The task is to find the share of Zn replaced by Ag at which the distance to the site's neighbours of Ta4Zn5 (I4/mmm) reaches 2.951 Å, within 0.003 Å. We answer this with PBE calculations in VASP. Calculations are available only at the following settings: 0, 6.67, 10 and 20 %.

A first run at 10 % yields 2.928 Å.

This is below the target, and one run does not show which way to go, so a second run is made at 20 %. It gives 2.951 Å. That is close enough to 2.951 Å to fall within the tolerance, and the search stops after two runs.